## Crystals of space group Aem2 that contain selenium: picking a crystal by its formation energy

The search covers 8 crystals of space group Aem2 that contain selenium. The goal is a formation energy of −0.576 eV/atom within 0.010 eV/atom, calculated for each candidate in turn with MACE-MPA-0 in MACE 0.3.16.

Earlier calculations give the volume per atom for every candidate. We collect these values in the following table.

```
candidate     volume per atom (Å³)
ZnIn2Se4                    28.535
In2CdSe4                    30.579
MgSnSeC                     20.729
MgAg2GeSe4                  27.186
AlInAg2Se4                  27.378
Mg2ZnHgTe3Se                32.216
CsErSe3S                    28.828
In2CdTe2Se2                 34.022
```

The choice follows a trend from earlier results for crystals of space group Aem2 that contain selenium. Where the volume per atom is larger, the formation energy is mostly lower.

For Mg2ZnHgTe3Se, the first candidate, you obtain −0.658 eV/atom. To raise the value, you take In2CdSe4, with a smaller volume per atom (30.579 Å³), and obtain −0.582 eV/atom. The value is close enough to −0.576 eV/atom, so this crystal is the answer.